Which of these 10 crystals that contain yttrium comes to a shortest interatomic distance of 2.38 Å, within 0.05 Å? Each is calculated in turn with PBEsol using the unnamed plane-wave code.

The mean atomic mass of each candidate is already known and listed below.

| candidate | structure | mean atomic mass (u) |
|---|---|---|
| YPt3 | Cu3Au type | 169 |
| YFe2 | cubic Laves | 67 |
| NaYS2 | R-3m | 44 |
| YCo3B2 | P6/mmm | 48 |
| YB6 | Pm-3m | 22 |
| YMn6Sn6 | P6/mmm | 87 |
| YCo5 | P6/mmm | 64 |
| Y5Ge3 | P6_3/mcm | 83 |
| YB12 | Fm-3m | 17 |
| Y3Si5 | P-62m | 51 |

Within crystals that contain yttrium, earlier results link a higher mean atomic mass to a larger shortest interatomic distance in most cases. This points the search to the next candidate.

For YCo3B2, calculated first, the result is 2.06 Å.

Since the value falls short of the target, Y5Ge3 follows, with a higher mean atomic mass of 83 u. It yields 2.90 Å.

Based on a straight line through the last two values, the target lies at a mean atomic mass of approximately 61 u. The closest candidate not yet calculated is YCo5, at 64 u, and its result is 2.40 Å.

The search stops here, since this crystal meets the requirement. It took three runs.